Target: a mean nearest-neighbour distance of 2.531 Å (tolerance 0.001 Å) for NbS (NiAs type), adjusted through the biaxial strain in the (0001) plane. Method: MS2, GPAW 26.7.0. Calculations are available only at 0, +1, +2 and +3 %.

At 0 %, the first calculation yields 2.519 Å. Because stretching a crystal usually moves its atoms apart and the present value is too low, setting +1 % was taken next. It gave 2.525 Å.

From a straight line through the previous two runs, the target is expected at about +2.0 %. The next run was therefore made at +2 % and gives 2.531 Å. This is within the tolerance, and the search ends after three runs.